Reaching a chosen minimum optical phonon frequency in ZrS2 (single layer) by adjusting the biaxial strain in its plane

The target is a minimum optical phonon frequency of 172.7 cm⁻¹ (within 2.0 cm⁻¹) for ZrS2 (single layer). Calculations with GFN1-xTB in tblite locate the required biaxial strain in its plane. Within this study, simulations are restricted to -2, -1, 0, +1 and +2 %.

At +1 %, the initial calculation yields 155.6 cm⁻¹.

Below target after one run, the search continues at -1 %, with a result of 171.9 cm⁻¹.

With 171.9 cm⁻¹ at -1 %, the target of 172.7 cm⁻¹ is reached in two runs.